# Finding the pressure that sets the linear thermal expansion coefficient at 300 K of GaAs (zinc blende)

For GaAs (zinc blende), the pressure is changed until the linear thermal expansion coefficient at 300 K is 4.0 ×10⁻⁶/K, within 0.2 ×10⁻⁶/K. All runs are done with PBEsol in Quantum ESPRESSO 7.5. Only the values 0, 2, 4 and 8 GPa can be sampled in the calculations.

We start at 0 GPa. The result is 6.0 ×10⁻⁶/K. Run one used the outermost setting, and the value came out too high. The remaining settings are all on one side. The search moved to 2 GPa. This run gave 4.8 ×10⁻⁶/K. The last two runs, joined by a straight line, point to about 3.3 GPa. At 4 GPa, the nearest available setting, the result is 4.0 ×10⁻⁶/K. This value is close enough to the target. The search is complete after three runs.